# Finding the pressure at which ScCu2 (I4/mmm) reaches a target volume per atom

Question: at which pressure does the volume per atom of ScCu2 (I4/mmm) reach 14.0 Å³, within 0.1 Å³? Calculations with PET-OMat-S in UPET answer it. Runs are possible only at 0, 2.5, 5 and 10 GPa.

We start at 0 GPa and get 15.1 Å³. With the value too high, the search turns to 5 GPa, because pressure lowers the volume per atom. The run gives 14.5 Å³. A straight line through the last two runs reaches the target near 9.2 GPa. The nearest available setting is 10 GPa, which gives 13.9 Å³. The setting 10 GPa meets the target with 13.9 Å³.